Using GPAW with PBEsol, runs for Rb2HgF4 (I4/mmm) at different values of pressure are made until the band gap comes within 0.006 eV of 1.921 eV. Runs can be done at 0, 0.5, 1, 1.5 and 2 GPa only.

Run 1, at 0 GPa, comes out at 1.950 eV. With the starting run at the edge of the range and its value too high, all remaining candidates lie on one side. Result for 0.5 GPa: 1.917 eV. Close enough to 1.921 eV. Done after two runs.